Below, the pressure is varied for LaSe (rock salt) until its Fermi velocity lies within 0.02 ×10⁵ m/s of 7.17 ×10⁵ m/s. The calculations were done in Quantum ESPRESSO 7.5 with PBEsol. Keep in mind that runs exist for 0, 1.5, 3 and 6 GPa only.

Starting at 0 GPa, we obtain 7.02 ×10⁵ m/s. With the first run at the edge of the range and its value too low, there is just one direction left. We continue with 3 GPa and obtain 7.28 ×10⁵ m/s. Drawing a straight line through the last two results, we expect the target at about 1.7 GPa. The run at 1.5 GPa, the nearest setting we can use, gives 7.16 ×10⁵ m/s. This is within the tolerance, so the search stops here.